Which of 10 films that contain arsenic has an ionisation energy of 5.525 eV, within 0.030 eV? The ionisation energy was calculated for one candidate at a time with LDA in GPAW. Before these calculations, all structures were relaxed with r2SCAN.

The band gap of each candidate is known from earlier calculations and is listed in the table below.

| candidate | crystal structure | film | band gap (eV) |
|---|---|---|---|
| SbAs(11-20) | R3m | 10.1 Å | 0.2 |
| Ga2AsN(11-20) | R3m | 7.2 Å | 0.5 |
| AlIn2AsP2(010) | Cm | 10.3 Å | 1.0 |
| BAs(110) | zinc blende | 16.9 Å | 0.3 |
| Ga3In3Sb2As4(010) | Cm | 19.2 Å | 0.2 |
| GaIn2SbAs2(010) | Imm2 | 6.4 Å | 0.3 |
| Ga5As4P(100) | Imm2 | 4.0 Å | 1.6 |
| Ga2BSbAs2(11-20) | P3m1 | 9.7 Å | 0.6 |
| Al2Ga2AsP3(010) | Cm | 9.8 Å | 0.9 |
| AlAs(110) | – | 12 Å, As at the surface | 1.0 |

Among films that contain arsenic, a larger band gap has in earlier results mostly gone together with a higher ionisation energy, and the search makes use of this.

1. A first calculation on Ga3In3Sb2As4(010) yields 4.647 eV.
2. As the result falls short of the target, the search moves to a larger band gap. The next candidate, Ga5As4P(100) (1.6 eV), yields 5.516 eV.

This crystal meets the target within the tolerance and is the one sought.